**Searching crystals that contain hafnium for a crystal with the wanted formation energy**

Among 12 crystals that contain hafnium, I look for one with a formation energy of -0.794 eV/atom, within 0.090 eV/atom, calculating one candidate at a time with PBEsol in GPAW 26.7.0. Here is the known mean atomic mass of every candidate.

```
candidate       structure  mean atomic mass (u)
ZrHfTa2Si4           Pmmm                  93.0
MgHf4Pt              C2/m                 155.6
Sc3ZrHf4Si4Ge4         Cm                  83.9
SrHf2CdO6           Fm-3m                  65.3
RbHf2PCl6          P4/mmm                  68.6
ZrHf2TiN4            P2/m                  69.0
Hf3Ru3BiAs2            P3                 133.1
HfTiSiC            Pmn2_1                  66.6
HfNb2Mo3N6          P-6m2                  61.3
Hf6Ga2Re            P-62m                 155.2
HfV3N4             P4/mmm                  48.4
ZrHfGeSnO8            I-4                  49.1
```

The choice follows a trend from earlier results for crystals that contain hafnium: a higher mean atomic mass mostly comes with a higher formation energy.

Hf6Ga2Re goes first, at -0.298 eV/atom.

Since the result lies above the target, I pick Hf3Ru3BiAs2, whose mean atomic mass is lower at 133.1 u. It gives -0.559 eV/atom.

The value is too high. Next is ZrHfTa2Si4, with a lower mean atomic mass of 93.0 u, and it gives -0.427 eV/atom.

The result for ZrHfTa2Si4 moves away from the target, against the rule of thumb, so the mean atomic mass is not all that counts. Since the result lies above the target, I pick Sc3ZrHf4Si4Ge4, whose mean atomic mass is lower at 83.9 u. It gives -0.856 eV/atom.

That is within the tolerance, so this is the crystal the search was for.